# Share of Ag replaced by In required for a target lattice parameter a in YAg (CsCl type)

For YAg (CsCl type), the share of Ag replaced by In that gives a lattice parameter a of 3.6953 Å within 0.0050 Å is determined with PBEsol, using VASP. No settings other than 0, 33.3, 66.7 and 100 % can be used for runs.

The search is started at 66.7 %, where 3.6793 Å is obtained.
This is too low, and one run does not show which way to go, so a second run is made at 100 %. It gives 3.7058 Å.
No setting gives a result within the tolerance. The target of 3.6953 Å lies between the results for the neighbouring settings 66.7 % and 100 %, but neither is close enough. The closest is 100 %, with 3.7058 Å. A straight line between the two results reaches 3.6953 Å at about 87 %.